This search goes through 15 crystals of space group P-3m1 looking for a minimum direct gap of 3.9 eV, within 0.1 eV. We run rev-vdW-DF2 in VASP 6.6.1 on one candidate at a time. Here is the volume per atom of every candidate, as found in earlier calculations.

```
candidate    volume per atom (Å³)
ZrSn2S6                     22.78
Ba2Bi2Se5                   32.04
GeH                         17.72
NiO2                         9.84
Mg2Sc2Te2S3                 25.81
Ga2SeS                      23.38
CdBi4Te7                    33.59
Ga4TeSe3                    26.41
GeSiC2                      12.83
CdGe2Br6                    29.41
TiSb2O6F2                   14.16
Ge2Bi2Se5                   26.11
Mg2H2O3                      8.57
Cd2Bi2Se5                   26.31
PtSnS4                      20.69
```

Previous calculations on crystals of space group P-3m1 show a pattern: where the volume per atom is larger, the minimum direct gap is mostly smaller. This steers our choice.

Our first calculation, for GeH, gives 0.7 eV. Since we fell short, the next candidate is Mg2H2O3, whose volume per atom is smaller at 8.57 Å³. It comes out at 3.9 eV. This is the one we were looking for, found after two runs.